Here the goal is a lattice parameter a of 5.5012 Å for ZrSi3O8 (Fmm2), to within 0.0400 Å, by adjusting the share of Si replaced by Sn. I did the calculations with rigid-ion Morse in LAMMPS 22 Jul 2025. Keep in mind that I can only compute at 0, 33.3, 66.7 and 100 %.

I started at 33.3 % and got 5.8492 Å. That is too high, and one run doesn't tell me which way to go, so I made a second run at 100 %. It gives 6.3520 Å. Wrong direction. Going to 0 %, on the other side, gives 5.4936 Å. That meets the target within the tolerance, after three runs. An interpolation between the runs puts the exact value of 5.5012 Å at about 0.7 %.